Calculations with PET-OMat-S, carried out in UPET 0.3.1, are used to find the pressure at which KBe2BO3F2 (R32) has a volume per atom of 9.445 Å³, to within 0.200 Å³. At settings other than 0, 10, 15 and 20 GPa, no runs could be done.

The search begins at 0 GPa, where the result is 12.468 Å³.

It is known that pressure lowers the volume per atom. With the current value too high, the search therefore moves to 15 GPa, where the result is 8.811 Å³.

As the target is enclosed by the runs at 0 GPa and 15 GPa, the next setting is 10 GPa, between them. It gives 9.444 Å³.

With 9.444 Å³ at 10 GPa, the target of 9.445 Å³ is met.